Tuning the band gap of ZrWO5 (I4mm) by pressure

To pin down the pressure at which ZrWO5 (I4mm) had a band gap of 1.42 eV, within 0.01 eV, a series of PBE runs was made in CP2K. Only a fixed set of settings was available for the simulations: 0, 1.5, 3, 4.5 and 6 GPa.

A first calculation at 6 GPa yielded 1.48 eV. The first run had used the setting at one end of the range, and its value came out too high. That left only settings on one side, so the next run used 3 GPa, which gave 1.42 eV. This result fell within the tolerance, so no further runs were needed. In all, the search took two runs.